The aim is to find the biaxial strain in the (10-10) plane that brings the band gap of InGaZnO4 (R3m) to 1.110 eV, to within 0.006 eV. Each run is a calculation with PBEsol in VASP. Calculations are available only at 0, +0.5, +1 and +1.5 %.

A first run at +1.5 % yields 1.022 eV. The search began at the end of the range of settings, where the result came out too low. This leaves settings on one side only. With +0.5 % the calculation gives 1.106 eV. That is close enough to the target of 1.110 eV, and the search stops here.